WMoO6 (single layer): locating the biaxial strain in its plane that yields a chosen band gap

The question is at which biaxial strain in its plane the band gap of WMoO6 (single layer) reaches 1.499 eV, within 0.020 eV. Calculations with LDA in SIESTA are used to answer it. The structures used here are those obtained from a relaxation with r2SCAN. The accessible settings are limited to -1, 0, +1 and +2 %, and the answer is therefore confined to these values.

Starting at 0 %, the calculation yielded 1.166 eV.

The value falls short of the target, and one run alone does not indicate the direction. A second run at +1 % gave 1.339 eV.

According to a linear estimate based on the last two runs, the target lies at about +1.9 %. The nearest possible setting is +2 %, and it gave 1.500 eV.

The result agrees with the target of 1.499 eV within the tolerance, so no further runs are needed. The search took three runs.